# A search of films with (10-10) faces that contain tin for a target density of states near the Fermi level

This section shows how to search a set of 8 films with (10-10) faces that contain tin for a density of states near the Fermi level of 0.306 states/eV per atom, within 0.006 states/eV per atom. The density of states near the Fermi level of each candidate is calculated in turn with PBE in GPAW 26.7.0.

The table below lists the mean nearest-neighbour distance of each candidate, as known from earlier calculations.

| candidate | crystal structure | film | mean nearest-neighbour distance (Å) |
|---|---|---|---|
| Cu3Sn(10-10) | P6_3/mmc | 9.7 Å | 2.59 |
| Li2ZnAu2Sn(10-10) | – | 8 Å, Zn at the surface | 2.76 |
| CoSn(10-10) | P6/mmm | 6.1 Å | 2.54 |
| Li2Au2SnSb(10-10) | – | 8 Å, Sb at the surface | 2.77 |
| LiAuSn(10-10) | P6_3/mmc | 16.4 Å | 2.81 |
| Li2MgAu2Sn(10-10) | – | 8 Å, Mg at the surface | 2.79 |
| GaSn(10-10) | NiAs type | 11.5 Å | 2.80 |
| Cu3AuSn4(10-10) | P-3m1 | 11.0 Å | 2.63 |

For films with (10-10) faces that contain tin, earlier results suggest a simple rule: where the mean nearest-neighbour distance is larger, the density of states near the Fermi level is mostly lower. We let this rule guide the search.

We begin with Li2MgAu2Sn(10-10). Its density of states near the Fermi level comes out as 0.361 states/eV per atom. The result lies above the target. We therefore turn to LiAuSn(10-10), which has a larger mean nearest-neighbour distance of 2.81 Å, and obtain 0.308 states/eV per atom. With this result we have found the crystal we were looking for, and no further candidates need to be examined.